Target: a volume per atom of 14.38 Å³ ± 0.02 Å³ for NbAlCuRu (Pmmm). Runs with PBEsol in Quantum ESPRESSO vary the biaxial strain in the (001) plane until the target is met. Runs are possible only at 0, +0.8, +1.6 and +2.4 %.

We start at 0 % and get 14.24 Å³.

The current result is too low. It is known that stretching a crystal usually gives it more volume. This points to +0.8 %, which gives 14.39 Å³.

The result is close enough to the target of 14.38 Å³. The search stops here.

To reach 14.38 Å³ exactly, interpolation suggests a setting of about +0.747 %.